We want the share of Si replaced by Ge at which the Debye temperature of Si (diamond) reaches 437 K, within 10 K. r2SCAN calculations in GPAW answer this. We can run the calculation only at 0, 25, 62.5, 87.5 and 100 %.

We begin with 87.5 %. This gives 394 K. The result lies too low. A single run cannot show the trend. We test 100 % and get 373 K. We draw a straight line through the last two results. It hits the target near 62 %. We run at 62.5 %, the closest setting, and get 444 K. We are within the tolerance now, and the search stops after three runs.

Each run from the steps above has one row in the table. The rows follow the order of the runs.

| share replaced (%) | elastic Debye temperature (K) |
|---|---|
| 87.5 | 394 |
| 100 | 373 |
| 62.5 | 444 |